The search covers 12 crystals of space group Pmmm. For each candidate, MACE calculates the Young's modulus with MACE-MPA-0. The target is 91 GPa, with a tolerance of 10 GPa.

Earlier calculations give the volume per atom for every candidate. They are listed below.

\begin{tabular}{lr}
\hline
candidate & volume per atom (Å³) \\
\hline
ZrHfTi2N4 & 10.9 \\
FeNi2 & 11.3 \\
FeCu2Mo & 12.9 \\
CrFeNi2 & 11.4 \\
Au3Pd3Ir4 & 15.6 \\
Fe3NiSi8 & 13.2 \\
NiPtRu2 & 13.7 \\
NbMoB4 & 9.1 \\
CoPd3Si8 & 15.4 \\
YSc3In2N6 & 12.6 \\
Ga2Co3Ag3 & 14.7 \\
Mn2Fe3Ni7 & 11.5 \\
\hline
\end{tabular}

Earlier results cover crystals of space group Pmmm. They show that a larger volume per atom mostly comes with a lower Young's modulus. The workflow uses this to pick candidates. The first calculation is for CoPd3Si8. The Young's modulus is 38 GPa. The target is higher than this result. The next choice is Ga2Co3Ag3, whose volume per atom is smaller, at 14.7 Å³. It gives 98 GPa. The sought crystal has been found. No further candidates are checked.